**A search among crystals of space group P6/mmm for a prescribed minimum direct gap**

Sequential PBE calculations in Quantum ESPRESSO 7.5 are used to identify, among 9 crystals of space group P6/mmm, a crystal with a minimum direct gap of 0.413 eV within 0.070 eV.

For each candidate, the volume per atom is available from earlier calculations and is given in the table below.

```
candidate   volume per atom (Å³)
Cs2Zn3SN2                  30.80
Cs2Zn3TeN2                 31.40
In2O3                      16.87
Cs2Mg3SeN2                 33.43
KAs4IO6                    19.99
Li3P                       19.71
Li3N                       11.06
Li3As                      21.72
La2O3                      23.16
```

Candidates are ordered using a trend found earlier for crystals of space group P6/mmm, in which a larger volume per atom mostly goes with a smaller minimum direct gap. The first candidate, KAs4IO6, gives a minimum direct gap of 2.796 eV. This is above the target, so the next candidate has a larger volume per atom: Cs2Mg3SeN2, with a volume per atom of 33.43 Å³. It gives 0.260 eV. Linear estimate: volume per atom of about 32.62 Å³. Among the remaining candidates, Cs2Zn3TeN2 (31.40 Å³) is nearest and yields 0.422 eV. The target of 0.413 eV is met by Cs2Zn3TeN2, with 0.422 eV, after three runs in total.